The minimum direct gap of crystals that contain gallium and the search for a target value

The task here is to find, among 9 crystals that contain gallium, a crystal whose minimum direct gap is 1.441 eV within 0.100 eV. Each candidate is calculated in turn with G0W0@LDA in ABINIT 10.8.3. These calculations start from structures relaxed with r2SCAN, not with the method used for the properties themselves. For every candidate we already know the mean atomic mass, as given in the following table.

| candidate | mean atomic mass (u) |
|---|---|
| GaBP2 (P-4m2) | 35.62 |
| GaAl3N4 (P3m1) | 25.84 |
| GaInP2 (P-4m2) | 61.62 |
| GaAlN2 (P3m1) | 31.18 |
| GaBN2 (P-4m2) | 27.14 |
| GaP (zinc blende) | 50.35 |
| GaAs (wurtzite) | 72.32 |
| YGaN2 (P-4m2) | 46.66 |
| GaAlP2 (P-4m2) | 39.66 |

Among crystals that contain gallium, a higher mean atomic mass mostly goes with a smaller minimum direct gap, as earlier results show. This tells us which candidates to try first. Our first calculation is for GaAs, and the result is 0.918 eV. Since the value is too low, we choose GaInP2, which has a lower mean atomic mass of 61.62 u. The calculation yields 1.509 eV. Since the result falls within the tolerance, the search ends with this crystal.